Our aim was to find a candidate among 11 films that contain silver with an electron affinity within 0.08 eV of 5.58 eV. The calculations were done one crystal at a time in VASP with HSEsol. We did not relax the structures in this step. They had already been relaxed with PBEsol.

We start from the band gaps of the candidates, which were calculated before:

```
candidate       crystal structure                     film  band gap (eV)
AgAuSe2(010)                    –   8 Å, Ag at the surface           0.63
Ag2O(111)                   Pn-3m                   10.9 Å           1.47
Rb2Ag5Br7(110)                  –  14 Å, Rb at the surface           1.84
CuAgO(100)                 P4_322                    8.8 Å           0.67
BaAgBi(11-20)            P6_3/mmc                    9.8 Å           0.79
Na2Ag5Br7(110)                  –  14 Å, Na at the surface           2.50
Li9AgO5(311)                    –  14 Å, Ag at the surface           2.07
NaAgH2F4(010)                C2/m                    3.5 Å           5.04
AgBr(110)                       –  14 Å, Ag at the surface           1.92
RbHfAgTe3(010)             P2_1/m                    8.3 Å           1.81
Ag2Se(100)             P2_12_12_1                    9.0 Å           1.66
```

Among films that contain silver, earlier results show that a smaller electron affinity is mostly found where the band gap is larger. This guided our choice. The first candidate is AgBr(110), and its electron affinity comes out as 4.36 eV. That falls short of the target. Moving to a smaller band gap, we tried CuAgO(100) at 0.67 eV, which gives 5.56 eV. Since this is within the tolerance of the target, we can stop here.